I searched for the pressure that gives InSb (zinc blende) a volume per atom of 33.58 Å³, accepting a deviation of 0.30 Å³. All runs used PBE with ABINIT. It should be said that the calculations are restricted to 0, 2, 4 and 8 GPa.

At 0 GPa, the calculation gives 36.60 Å³. Because pressure lowers the volume per atom, and the current value is too high, the appropriate next step is 2 GPa. The run there gives 34.87 Å³. Linearly, the target would be reached at about 3.5 GPa. The nearest setting available is 4 GPa, and it yields 33.53 Å³. This lies within the tolerance, so the search ends here.

Below is a summary of every run mentioned above, listed in the order in which it was made.

| pressure (GPa) | volume per atom (Å³) |
|---|---|
| 0 | 36.60 |
| 2 | 34.87 |
| 4 | 33.53 |